For Ti2Pt2SiGe (P-4m2), the shear strain between [001] and [110] was sought at which the minimum direct gap equalled 1.08 eV to within 0.01 eV. The minimum direct gap was calculated with SCAN using VASP 6.6.1. These calculations were performed on structures relaxed in advance with PBEsol. Only the settings 0, +2.25, +4.5 and +6.75 % were accessible to the calculations.

At 0 %, the initial calculation yielded 1.17 eV.

Because the opening run sat at an extreme of the range and its result exceeded the target, the search continued from the one side left open. Setting +4.5 % was tried next and yielded 0.99 eV.

A straight line through the last two results reached the target at about +2.2 %. The nearest available setting was +2.25 %, which gave 1.09 eV.

This value satisfied the tolerance set for the target, and the search finished after three runs in total.